**Li3Bi (Fm-3m): dependence of the volume per atom on biaxial strain in the (001) plane**

The aim is to find the biaxial strain in the (001) plane at which the volume per atom of Li3Bi (Fm-3m) equals 18.65 Å³ to within 0.04 Å³. Calculations were performed with PBEsol in VASP. The computed settings are restricted to -1.2, 0, +1.2 and +2.4 %.

Starting at 0 %, the calculation gives 18.34 Å³. It is known that stretching a crystal usually gives it more volume. As the value so far is too low, the next run used +2.4 % and yielded 18.73 Å³. Since the results at 0 % and +2.4 % bracket the target, +1.2 % was chosen next. It gives 18.53 Å³. The results at the neighbouring settings +1.2 % and +2.4 % enclose the target of 18.65 Å³, and both miss it by more than the tolerance. The closest value, 18.73 Å³, belongs to +2.4 %. Linear interpolation places the target near +1.9 %.